For HfIN (single layer), we search for the biaxial strain in its plane that gives an electron affinity of 3.894 eV within 0.010 eV. The runs use HSEsol in VASP. The structures come from an earlier relaxation with PBEsol. Calculations are available only at -2, -1, 0, +1 and +2 %.

Run one uses 0 % and gives 3.832 eV. The result is too low. To find the direction, we run at −2 % and obtain 3.668 eV. A straight line through the last two points meets the target near +0.8 %. We take +1 %, the nearest setting, which gives 3.895 eV. The result lies within the tolerance. The search ends after three runs.